Which of the crystals of three elements has the required density?

The task is to find, among 15 crystals of three elements, a crystal whose density is 9.541 g/cm³ within 0.300 g/cm³. Each candidate is calculated in turn with MACE-MPA-0, using MACE. The mean atomic mass of each candidate is already known and is given in the table below.

| candidate | mean atomic mass (u) |
|---|---|
| ZrNbN2 (Imma) | 53 |
| MnSnSe3 (R3) | 82 |
| Hf2Ta3C5 (R-3m) | 96 |
| SiGe7Sn2 (Cm) | 77 |
| GaNi2Bi (Pmn2_1) | 99 |
| Nb3CS2 (P-3m1) | 59 |
| Si9Sn2C (P3) | 42 |
| MnRhSi (Pnma) | 62 |
| YNi2Si2 (I4/mmm) | 52 |
| SrTiO2 (R3m) | 42 |
| NaCuO2 (C2/m) | 30 |
| Na2SeO (P31m) | 35 |
| Sr2Zr7O16 (R-3) | 43 |
| MgCd3S4 (P-43m) | 61 |
| TiTaGe2 (Immm) | 94 |

For crystals of three elements, earlier results indicate that the density is mostly higher where the mean atomic mass is higher. We let this steer the search.

The first candidate is SrTiO2, whose density comes out at 4.151 g/cm³.

That is too low, so we turn to a crystal with a higher mean atomic mass: MnSnSe3, whose mean atomic mass is 82 u. It gives 5.487 g/cm³.

Since the value is too low, we choose GaNi2Bi, with a higher mean atomic mass of 99 u, and obtain 10.120 g/cm³.

The straight line through the last pair of results reaches the target at a mean atomic mass of about 97 u. We therefore take Hf2Ta3C5, whose mean atomic mass is 96 u, and find 13.732 g/cm³.

Contrary to the rule of thumb, Hf2Ta3C5 takes us further from the target. Clearly the mean atomic mass does not settle the matter alone, and we continue. Since the value is too high, we choose TiTaGe2, with a lower mean atomic mass of 94 u, and obtain 9.405 g/cm³.

This crystal is therefore the one we wanted, found after five runs.